Mean nearest-neighbour distance screening of crystals with the half-Heusler structure

The task is to find which of 9 crystals with the half-Heusler structure has a mean nearest-neighbour distance of 2.7658 Å, within 0.0200 Å. We calculate the mean nearest-neighbour distance one candidate at a time with PBE in CP2K. The mean atomic mass is known beforehand for each candidate:

| candidate | mean atomic mass (u) |
|---|---|
| AlGaAu | 98 |
| CoMoSi | 61 |
| CoNiSi | 49 |
| PbClF | 87 |
| YPtBi | 164 |
| TiPtSi | 90 |
| HfPtGe | 149 |
| KAgO | 54 |
| ZrTeO | 78 |

Within crystals with the half-Heusler structure, a higher mean atomic mass mostly means a larger mean nearest-neighbour distance, as earlier results show. This trend steers the selection.

The first candidate is KAgO, with a mean nearest-neighbour distance of 2.6614 Å.

The value undershoots, so we select PbClF, whose mean atomic mass of 87 u is higher. This gives 2.8777 Å.

The linear estimate from the last two results points to a mean atomic mass near 70 u. We take ZrTeO (78 u), the nearest of those left, and get 2.7741 Å.

This crystal fits the target of 2.7658 Å, and the search stops here.